The question here is which share of Se replaced by Te gives Bi2Sb2Se3S3 (R3m) a lattice parameter c of 19.00 Å, to within 0.02 Å. Calculations with PBE+D3(BJ), run in CP2K 2026.2, are used to answer it. Within this protocol, a run can be made at each of 0, 16.7, 50, 83.3 and 100 %, and at no setting outside this list.

Starting at 0 %, the result is 18.52 Å. The starting setting was the most extreme one available, and the value it produced was too low. It follows that the answer must lie among the settings on one side only. The next step therefore takes 16.7 %, with the result 18.62 Å.

From the last two results a linear estimate of 80 % follows. The nearest available setting to this is 83.3 %, which gives 19.01 Å. With this the target of 19.00 Å is met within the tolerance, and the search is complete.